The share of Nb replaced by Zn at which NbN (WC type) attains a chosen lattice parameter c

We next determine the share of Nb replaced by Zn that gives NbN (WC type) a lattice parameter c of 2.8598 Å, within 0.0030 Å, through a series of r2SCAN calculations in the unnamed plane-wave code. Runs are available at 0, 5.56, 12.5 and 25 % and at no other settings.

A first run at 12.5 % returns 2.8462 Å.

This is too low, and a single run does not tell us which way to go, so we made a second run at 0 %. It gives 2.8764 Å.

From a straight line through the last pair of results, the target should be reached near 6.9 %. The nearest setting available to us is 5.56 %, and it yields 2.8603 Å.

The result falls within the tolerance, so this setting is the one we keep.